## Solution sheet: shear modulus of crystals that contain oxygen

Among 11 crystals that contain oxygen, which one has a shear modulus of 86 GPa, within 2 GPa? Calculations with MACE-MPA-0 in MACE check one candidate at a time.

Earlier calculations provide the formation energy. The table shows it for each candidate.

| candidate | structure | formation energy (eV/atom) |
|---|---|---|
| ZrCdB2O6 | R-3 | −2.6224 |
| Ca4SbPO | Cmcm | −1.6742 |
| Mg2CdCu3O6 | Cm | −1.3424 |
| PtRuO4 | Cmmm | −0.8886 |
| Y2ScAlO6 | P4/mmm | −3.2348 |
| LiGaSiO4 | C2/m | −2.3937 |
| La4ZrHf3O14 | R-3m | −3.7421 |
| ScAlCu2O4 | P-6m2 | −2.2912 |
| Sc2SnPbO6 | R3 | −2.5646 |
| BaZrAl2O6 | P2_1/c | −3.1471 |
| Sc4O | Pm-3m | −1.1702 |

Among crystals that contain oxygen, earlier results link formation energy and shear modulus. A higher formation energy mostly means a lower shear modulus. We pick candidates on that basis. ScAlCu2O4 is calculated first. Its shear modulus is 50 GPa. That is too low. So a crystal with a lower formation energy is next: La4ZrHf3O14, with −3.7421 eV/atom. It gives 86 GPa. This crystal fits. The search stops here.